Using PBEsol in GPAW, I searched for the pressure at which KNaO (half-Heusler) has a band gap of 2.12 eV, within 0.05 eV. Settings other than 0, 5, 10, 15 and 20 GPa could not be run, so only those values are covered.

First try: 0 GPa, which gives 1.80 eV.

With the first run at the end of the range already too low, the search could only move one way. Running 10 GPa gave 2.39 eV.

The last two results, joined by a straight line, hit the target at roughly 5.4 GPa. So next is 5 GPa, giving 2.14 eV.

That is within tolerance of the target, so the search stops here.